Among 9 crystals of space group R3m, a crystal is sought whose Young's modulus lies within 10.00 GPa of 164.05 GPa. The Young's modulus is obtained candidate by candidate from PET-MAD-S 1.6 calculations in UPET 0.3.1.

The table below records the volume per atom of the candidates, taken from earlier calculations.

| candidate | volume per atom (Å³) |
|---|---|
| YSc2AlN4 | 11.32 |
| AlGa3In4Sb4As4 | 28.71 |
| ScAl2InN4 | 10.09 |
| Al2GaB2P5 | 16.83 |
| CsRbSI3Br3 | 37.47 |
| In7P3N4 | 19.49 |
| Mg3Pb5SeS7 | 23.53 |
| CdSnBiSb | 36.75 |
| GaCuTe2 | 27.60 |

For crystals of space group R3m, a larger volume per atom has mostly been accompanied by a lower Young's modulus in earlier results. This relation is used to direct the search.

The first candidate is ScAl2InN4, whose Young's modulus comes out as 358.35 GPa.

Because the result is too high, a candidate with a larger volume per atom followed, namely GaCuTe2 with 27.60 Å³. The calculated value is 59.34 GPa.

A linear estimate from the last two results suggests a volume per atom of roughly 21.47 Å³. The closest remaining candidate is In7P3N4, with 19.49 Å³, whose calculation yielded 106.29 GPa.

The result lies below the target. Accordingly, Al2GaB2P5 was selected, whose volume per atom of 16.83 Å³ is smaller. Its calculation yielded 165.02 GPa.

This crystal is therefore the one sought, and the search is concluded after four runs.